This search covers 16 crystals of space group P3m1. The aim is a Fermi velocity of 1.34 ×10⁵ m/s, with a tolerance of 0.20 ×10⁵ m/s, and the Fermi velocity is computed with LDA in VASP for one candidate at a time.

Below is the mean atomic mass of each candidate, which is available before any of the new calculations.

| candidate | mean atomic mass (u) |
|---|---|
| ZrWN | 96.4 |
| GaAgO2 | 52.4 |
| MgVN2 | 25.8 |
| HfNbCN | 74.4 |
| TaNbSi | 100.6 |
| HfMoAsC | 90.3 |
| TaNbCN | 75.0 |
| VGeSnC | 63.6 |
| GaAuSeS | 94.4 |
| TaNbGe | 115.5 |
| TiWN | 81.9 |
| Pt2RhIr | 171.3 |
| In2AsN | 79.6 |
| HfWCN | 97.1 |
| TaWN2 | 98.2 |
| NiAuSnSb | 124.0 |

For crystals of space group P3m1, previous results suggest that the mean atomic mass and the Fermi velocity tend to rise together: a higher mean atomic mass mostly means a higher Fermi velocity. The search makes use of this.

The search begins with TaNbGe, with a Fermi velocity of 4.69 ×10⁵ m/s.

The result is above the target, which points to a crystal with a lower mean atomic mass. Next is GaAgO2 (52.4 u), giving 1.35 ×10⁵ m/s.

With this value inside the tolerance, the search is complete and this crystal is the answer.